## Determination of the biaxial strain in the (001) plane that gives HfTiO4 (Pmn2_1) a prescribed band gap

The band gap of HfTiO4 (Pmn2_1) depends on the biaxial strain in the (001) plane. The setting at which it reaches 3.37 eV, within 0.01 eV, is located here by calculations with PBEsol in GPAW 26.7.0. The available settings are restricted to 0, +0.75, +1.5 and +2.25 %, and no intermediate values can be computed.

The initial run is made at +2.25 %. It gives 3.32 eV.

A value that is too low at the extreme setting used first confines the search to one side. Accordingly, the next run is made at +0.75 % and gives 3.41 eV.

A linear estimate from the last two results places the target near +1.42 %. The run is therefore made at +1.5 %, the closest setting available, and yields 3.36 eV.

The result is thus close enough to the target, and the search is complete after three runs.